# Screening films that contain zinc by band gap

The goal is a band gap of 1.102 eV, within 0.100 eV. There are 11 films that contain zinc to choose from, and each is calculated with PBEsol in the unnamed code only when needed.

For each candidate, the mean nearest-neighbour distance was obtained in earlier calculations. The values are collected here.

```
candidate         crystal structure                    film  mean nearest-neighbour distance (Å)
ZnTe(110)               zinc blende                  19.3 Å                               2.6043
ZnInIr(110)                       –  9 Å, Zn at the surface                               2.5729
Mg2ZnSi2(001)                  P2/c                  10.0 Å                               2.5646
LaMg2Zn2(100)                I4/mmm                   8.6 Å                               2.7167
Mg2ZnCdSe4(100)               I-42m                  11.8 Å                               2.4473
Zn2BeSe2S(11-20)               P3m1                   3.8 Å                               2.1935
Zn3Ru(100)                   I4/mmm                   9.3 Å                               2.5601
Zn4SeS3(11-20)                 P3m1                   7.7 Å                               2.2800
Zn4Se3S(11-20)                  R3m                   7.9 Å                               2.3465
Zn5Se2S3(11-20)                 R3m                   7.7 Å                               2.2933
SrZn2Ag(110)                 P4/mmm                   7.3 Å                               2.7943
```

Among films that contain zinc, earlier results show that a larger mean nearest-neighbour distance mostly goes with a smaller band gap. We use this to choose the next candidate. The first candidate is ZnInIr(110), with a band gap of 0.000 eV. With the value below the target, Zn4Se3S(11-20) is chosen for its smaller mean nearest-neighbour distance of 2.3465 Å. It yields 2.035 eV. Drawing a straight line through the last two results gives a mean nearest-neighbour distance of about 2.4503 Å. The closest remaining candidate is Mg2ZnCdSe4(100), at 2.4473 Å, which gives 0.664 eV. The search ends here with no crystal found. The results and the guiding rule indicate that reaching the target of 1.102 eV would need a mean nearest-neighbour distance between 2.3465 Å and 2.4473 Å. None of the remaining candidates has a mean nearest-neighbour distance in that interval. Closest was Mg2ZnCdSe4(100), at 0.664 eV.